Among 10 crystals of space group P6/mmm, which one reaches a bulk modulus of 69.85 GPa within 10.00 GPa? PBE calculations in GPAW 26.7.0 test one candidate at a time. From earlier calculations, the candidates have the following values of formation energy:

| candidate | formation energy (eV/atom) |
|---|---|
| TiB2 | −1.0557 |
| Li2Ag | −0.1789 |
| Li2La | 0.1103 |
| YGa2 | −0.6476 |
| ZnBe5 | 0.1308 |
| Ag2Hg | 0.0942 |
| VB2 | −0.7294 |
| TaB2 | −0.6529 |
| BaSi2 | −0.3297 |
| ZrBe5 | −0.2485 |

The search is guided by a trend seen in earlier results for crystals of space group P6/mmm: where the formation energy is higher, the bulk modulus is mostly lower.

The calculation for ZrBe5 comes first and yields 127.34 GPa. To lower the result, a crystal with a higher formation energy is taken: Ag2Hg (0.0942 eV/atom). Its result is 73.93 GPa. This is the crystal that was looked for, and the search stops here.